Target: a density of 2.292 g/cm³ for Si (P6_3/mmc), within 0.006 g/cm³. Calculations with SCC-DFTB in DFTB+ 25.1 search over biaxial strain in the (0001) plane. The search is limited to runs at 0, +1.2, +2.4 and +3.6 %.

The first run, at +3.6 %, gives 2.165 g/cm³. The value so far is too low. Since stretching a crystal usually lowers its density, the next run uses +2.4 %, which gives 2.206 g/cm³.

A linear estimate from the last two runs puts the target near -0.1 %. The closest setting, 0 %, yields 2.290 g/cm³. The result lies within tolerance, and the search is complete after three runs.